## Matching a target Debye temperature among crystals that contain phosphorus

Calculations with PET-OMat-S in UPET were made for one candidate after another, to find among 14 crystals that contain phosphorus one with a Debye temperature of 214.12 K within 20.00 K. Earlier calculations had already given the volume per atom of every candidate. These values were as follows.

| candidate | volume per atom (Å³) |
|---|---|
| TaNbP2 (C2) | 16.044 |
| GaP (zinc blende) | 20.870 |
| B3SbAsP (Imm2) | 14.567 |
| Na7Ag2P3 (C2/m) | 37.295 |
| AlGa5As4P2 (P1) | 22.742 |
| Al2Ga2SbAsP2 (P-4) | 23.584 |
| Al2PN (R-3m) | 11.993 |
| TaVP2O10 (Cm) | 13.010 |
| ZnSnAsP (Pmm2) | 24.715 |
| TiAlIn4As5P (Cm) | 27.241 |
| AlGa4P3N2 (R3m) | 16.784 |
| B4PN3 (Amm2) | 7.376 |
| Cs2ZrPCl (P-6m2) | 40.595 |
| Al4As3P (R3m) | 22.847 |

The choice of candidates followed earlier results for crystals that contain phosphorus, in which a larger volume per atom mostly came with a lower Debye temperature.

The first candidate, B3SbAsP, gave a Debye temperature of 617.01 K.

A result that high called for a larger volume per atom. The next candidate, TiAlIn4As5P, with a volume per atom of 27.241 Å³, gave 239.45 K.

This was too high, so a crystal with a larger volume per atom came next: Na7Ag2P3, with 37.295 Å³. It gave 200.31 K.

This crystal was the one sought, and no further candidates were examined.